Finding the pressure that gives Hf2CoNi2Si4 (Imm2) the wanted volume per atom

This section looks for the pressure that brings the volume per atom of Hf2CoNi2Si4 (Imm2) to 14.499 Å³ within 0.080 Å³. Each run is an SCAN calculation in VASP. Runs can only be done at the following settings: 0, 2.5, 5 and 10 GPa.

At 0 GPa, our first calculation gives 15.046 Å³. A value that is too high has to be corrected, and because pressure lowers the volume per atom, the correction means going to 5 GPa. That run gives 14.538 Å³. This value is close enough to the target, and we stop after two runs.